Films with (11-20) faces: selection by electron affinity

The search covers 12 films with (11-20) faces and seeks an electron affinity of 3.73 eV, within 0.08 eV. Each step is one PW91 calculation in GPAW. The geometries come from a prior relaxation with PBE. The band gap of each candidate is known from earlier calculations and listed below.

```json
[
  {"candidate": "K4ZnP2(11-20)", "crystal structure": "R-3m", "film": "14.2 Å", "band gap (eV)": 0.5},
  {"candidate": "ZnCd2Te3(11-20)", "crystal structure": "P3m1", "film": "9.2 Å", "band gap (eV)": 1.4},
  {"candidate": "Cd2Si2SbAs3(11-20)", "crystal structure": "–", "film": "8 Å, Sb at the surface", "band gap (eV)": 0.2},
  {"candidate": "MgZnSe2(11-20)", "crystal structure": "P3m1", "film": "4.1 Å", "band gap (eV)": 3.1},
  {"candidate": "AlGaAsN(11-20)", "crystal structure": "R3m", "film": "5.3 Å", "band gap (eV)": 0.6},
  {"candidate": "NaHClF(11-20)", "crystal structure": "R3m", "film": "10.2 Å", "band gap (eV)": 4.8},
  {"candidate": "SiSn(11-20)", "crystal structure": "R-3m", "film": "6.4 Å, H-capped", "band gap (eV)": 1.3},
  {"candidate": "AlInCu2O4(11-20)", "crystal structure": "P-3m1", "film": "7.8 Å", "band gap (eV)": 0.3},
  {"candidate": "Si5Sn(11-20)", "crystal structure": "P3m1", "film": "6.0 Å, H-capped", "band gap (eV)": 1.5},
  {"candidate": "AlGa2Sb3(11-20)", "crystal structure": "P3m1", "film": "8.8 Å", "band gap (eV)": 0.8},
  {"candidate": "MgZn3Se2S2(11-20)", "crystal structure": "P3m1", "film": "4.0 Å", "band gap (eV)": 3.1},
  {"candidate": "SrHfCO(11-20)", "crystal structure": "R3m", "film": "6.9 Å", "band gap (eV)": 0.8}
]
```

In earlier results for films with (11-20) faces, band gaps and electron affinities mostly move in opposite directions. A larger band gap thus suggests a smaller electron affinity. SiSn(11-20) is calculated first and gives 3.49 eV. The value falls short of the target, so the choice moves to a smaller band gap. AlGa2Sb3(11-20) (0.8 eV) gives 3.78 eV. This crystal meets the target 3.73 eV, and the search ends.